Here we search for the share of S replaced by Se that brings the density of GaCd2AgS4 (I-42m) to 5.3 g/cm³ within 0.1 g/cm³, using PBEsol in the unnamed plane-wave code. Keep in mind that runs are possible only at 0, 25, 50, 75 and 100 %.

The starting run at 75 % comes out at 5.5 g/cm³. That is too high, and from a single run we cannot tell which way to go. A second run at 100 % gives 5.7 g/cm³. Drawing a straight line through the last two points, we expect the target at about 50 %. At 50 %, the nearest setting we can use, the result is 5.3 g/cm³. This matches the target of 5.3 g/cm³ within the tolerance, so the search stops after three runs.